Calculations with rigid-ion Morse in LAMMPS are used to determine the biaxial strain in the (010) plane at which the strain normal to the plane of Si3GeO8 (P2/m) comes to -1.5 %, within a tolerance of 0.2 %. The calculations, however, can only be carried out at -2, -1, +1 and +2 %, and at no other settings.

At +1 %, the initial run gives a value of -0.7 %. The result up to this point is too high. It is known that a crystal that is stretched in a plane usually gets thinner across it, so the setting has to be shifted accordingly, and with +2 % the calculation gives -1.4 %. This lies within the tolerance of the target, so the search ends here.